Screening crystals of space group P4/mmm by density of states near the Fermi level

Target: a density of states near the Fermi level of 0.326 states/eV per atom, within 0.008 states/eV per atom. The candidates are 11 crystals of space group P4/mmm. Their density of states near the Fermi level is calculated one by one with vdW-DF-C09 in SIESTA. The crystal structures were relaxed beforehand with r2SCAN.

For all candidates, the mean atomic mass is known in advance. The values follow.

```
candidate  mean atomic mass (u)
TaMo2                     124.3
Al5Pt                      55.0
WMo2                      125.2
TaAl6Cu                    50.8
Al5Ni                      32.3
Ba2ZrRuO6                  56.3
Al4Ni3Pt                   59.9
Al5Cu                      33.1
Cu7Ir                      79.6
Al4Ni3Ag                   49.0
TiTaAl6                    48.8
```

Earlier results for crystals of space group P4/mmm show a trend. Those with a higher mean atomic mass mostly have a higher density of states near the Fermi level. This guides the choice. The rule applies only to crystals of space group P4/mmm. The opening candidate is TiTaAl6, with a result of 0.281 states/eV per atom. This lies below the target. The search moves to a higher mean atomic mass. The candidate is Al4Ni3Pt (59.9 u), and it gives 0.404 states/eV per atom. This lies above the target. The search moves to a lower mean atomic mass. The candidate is Al4Ni3Ag (49.0 u), and it gives 0.324 states/eV per atom. The match is found. The search ends here, after three runs.